For a set of 10 crystals that contain tantalum, a candidate with a density of 14.81 g/cm³, within 0.40 g/cm³, was sought. The calculations were performed with the unnamed plane-wave code and PBE, one candidate at a time.

Values of the mean atomic mass, available for all candidates beforehand, are collected below.

| candidate | structure | mean atomic mass (u) |
|---|---|---|
| NaTa3O2 | P-6m2 | 99.64 |
| TaW | rock salt | 182.39 |
| Ta3Br2 | P6/mmm | 140.53 |
| TaH | Cmmm | 90.98 |
| Ta2N | P-31m | 125.30 |
| TaNiN2 | R-3m | 66.91 |
| TaSi3 | Fm-3m | 66.30 |
| Ta4In | I4/mmm | 167.72 |
| TaH5 | Immm | 31.00 |
| TaSi5 | P6/mmm | 53.56 |

Candidates were selected with the help of earlier results for crystals that contain tantalum, which show that a higher mean atomic mass mostly coincides with a higher density.

For TaNiN2, the first candidate, the density was calculated as 9.03 g/cm³.

This result is too low, so a crystal with a higher mean atomic mass was chosen next: Ta3Br2, whose mean atomic mass is 140.53 u. It gave 9.12 g/cm³.

The result lay below the target. Accordingly, a candidate with a higher mean atomic mass was selected, namely TaW (182.39 u), which gave 15.60 g/cm³.

A straight line through the last two results put the target at a mean atomic mass of about 177.29 u. Of the candidates left, Ta4In came nearest, at 167.72 u, and gave 14.74 g/cm³.

This crystal is therefore the one that was sought, and the search was ended.